**Matching a target defect formation energy within a set of magnesium vacancies**

We want to find, among 10 magnesium vacancies, one with a defect formation energy of 8.3 eV (within 0.3 eV). Each candidate is calculated in turn using PBEsol in the unnamed plane-wave code. For each candidate we already have the outward shift of the neighbours from earlier calculations:

| candidate | crystal structure | defect | mean outward shift of neighbours (Å) |
|---|---|---|---|
| CaMg14Nb | P-6m2 | Mg vacancy (next to 2 Ca and 10 Mg), cell of 47 atoms | -0.031 |
| LiMg14Sn | Amm2 | Mg vacancy (site 6 of 7), cell of 31 atoms | -0.041 |
| MgTa2O6 | Pmn2_1 | Mg vacancy, cell of 35 atoms | 0.134 |
| Mg4Pd3 | R-3 | Mg vacancy (next to 2 Mg and 6 Pd), cell of 27 atoms | -0.307 |
| Mg5ZnO6 | Amm2 | Mg vacancy (site 2 of 5), cell of 47 atoms | 0.165 |
| RbMgF3 | cubic perovskite | Mg vacancy, cell of 39 atoms | 0.129 |
| K2Mg3Ga3 | R3m | Mg vacancy (next to 4 Ga, 4 K and 6 Mg), cell of 31 atoms | 0.013 |
| LaMg7 | P4/mmm | Mg vacancy (site 2 of 4), +2% biaxial strain in the (001) plane, cell of 63 atoms | 0.002 |
| Mg6ZnCrO8 | P4/mmm | Mg vacancy (site 2 of 3), cell of 31 atoms | 0.117 |
| KMgP | P4/nmm | Mg vacancy, cell of 23 atoms | 0.088 |

For magnesium vacancies, earlier results show that those with a larger outward shift of the neighbours mostly have a higher defect formation energy. That helps decide which candidate to try next.

Starting with the Mg vacancy in Mg4Pd3, the calculated defect formation energy is -0.9 eV. This is too low. Going to a larger outward shift of the neighbours leads to the Mg vacancy in CaMg14Nb, at -0.031 Å, which gives 0.7 eV. The value is below the target. A crystal with a larger outward shift of the neighbours is needed, so I took the Mg vacancy in Mg5ZnO6 (outward shift of the neighbours of 0.165 Å), and it gives 8.1 eV. This crystal matches the target within tolerance, which ends the search.